Which of 13 crystals that contain aluminium has a density of 3.99 g/cm³, within 0.20 g/cm³? We calculate the density one candidate at a time with SevenNet-0 in SevenNet.

Each candidate's mean atomic mass is already available, as shown below.

```
candidate   structure  mean atomic mass (u)
Hf3Al3C5     P6_3/mmc                  61.5
AlAsN2O            Cc                  29.2
Zr6Al2CO         C2/m                  62.9
Al3InC2O2        P3m1                  31.5
Sc2AlGaN4      P4/mmm                  30.3
AlBAsN           P3m1                  31.7
AlGa2As2P        Imm2                  57.9
AlBiO3            R3m                  56.8
LaLuAl2O6         R32                  46.4
Al8NiCuIr2       C222                  60.2
ScAl2N3         I-4m2                  23.5
Al2WMo3          P2/m                  87.6
Sc6AlInN8        C2/m                  32.7
```

Among crystals that contain aluminium, a higher mean atomic mass has mostly gone with a higher density in earlier results. We use this to pick candidates. Zr6Al2CO comes first, and its density is 5.89 g/cm³. The value is above the target. The next candidate should have a lower mean atomic mass. LaLuAl2O6 has 46.4 u, and it gives 7.24 g/cm³. The result for LaLuAl2O6 breaks the rule of thumb, a reminder that the mean atomic mass is not the only factor. The search continues. To bring the value down, the search moves to a lower mean atomic mass and takes ScAl2N3 (23.5 u), which gives 3.28 g/cm³. The last two results point, on a straight line, to a mean atomic mass of about 27.6 u. The nearest remaining crystal is AlAsN2O, with 29.2 u, giving 3.42 g/cm³. Since the value falls short, we try Sc6AlInN8, whose mean atomic mass is higher at 32.7 u. It gives 4.80 g/cm³. The result is above the target. Next is Al3InC2O2, with a lower mean atomic mass of 31.5 u, giving 4.07 g/cm³. This crystal fits the search, and no further candidates need to be checked.